## Setting the surface energy of LiAuSn2 (P-3m1) by thickness of a film with (10-10) faces

Target: a surface energy of 0.791 J/m² for LiAuSn2 (P-3m1), to within 0.007 J/m², by varying the thickness of a film with (10-10) faces. Calculations were done with LDA in VASP. We can carry out calculations at 3.7, 7.4, 11.2 and 14.9 Å, and at no other settings.

At 14.9 Å the result is 0.829 J/m². Starting from an extreme setting gave a value above the target. That leaves only the settings on one side, and 11.2 Å comes next, at 0.787 J/m². This is close enough to 0.791 J/m², and the search ends after two runs.